Search among films that contain nitrogen for a given surface energy

Using SevenNet-l3i5+D3(BJ) in SevenNet 0.13.0, the surface energy is calculated for candidates from 12 films that contain nitrogen in turn until one lies within 0.07 J/m² of 1.57 J/m².

The table lists the mean nearest-neighbour distance of each candidate, taken from earlier calculations.

```
candidate       crystal structure    film  mean nearest-neighbour distance (Å)
Al5GaN6(10-10)               P31m   4.7 Å                                 1.84
AlGa2N3(11-20)               P3m1   4.7 Å                                 1.86
Si3N4(0001)                P6_3/m   4.4 Å                                 1.67
AlCuNCl(11-20)               P3m1   8.1 Å                                 1.97
GdY2N3(11-20)               P-3m1   6.9 Å                                 2.24
Ga3AlN4(010)                   Cm   8.0 Å                                 1.88
YSc2In2N5(100)               C2/m   4.7 Å                                 2.10
ScAl3N4(010)                   Cm   6.5 Å                                 1.86
InN(10-10)               wurtzite  12.3 Å                                 2.13
Sr2NF(11-20)                 R-3m   3.8 Å                                 2.36
SiGeN2O(010)                   Cm   9.0 Å                                 1.70
Hf2N2O(101)                I4/mmm  11.2 Å                                 2.01
```

The candidates are films that contain nitrogen. For such films that contain nitrogen, earlier results link a larger mean nearest-neighbour distance with a lower surface energy in most cases. The choice relies on this link.

For the first candidate, AlGa2N3(11-20), the surface energy comes out as 2.29 J/m².

The result is too high, so the next candidate has a larger mean nearest-neighbour distance: YSc2In2N5(100), at 2.10 Å. It gives 2.25 J/m².

Above target. Next is Sr2NF(11-20), chosen for its larger mean nearest-neighbour distance (2.36 Å), with the result 0.84 J/m².

Fitting a straight line to the last two points gives a target mean nearest-neighbour distance near 2.23 Å. GdY2N3(11-20), with 2.24 Å, is the nearest candidate left and gives 2.15 J/m².

No remaining candidate has a mean nearest-neighbour distance between 2.24 Å and 2.36 Å, which is where the results and the search rule place the wanted crystal. The search therefore ends without a match after four runs. Of the crystals computed, GdY2N3(11-20) came closest, with 2.15 J/m².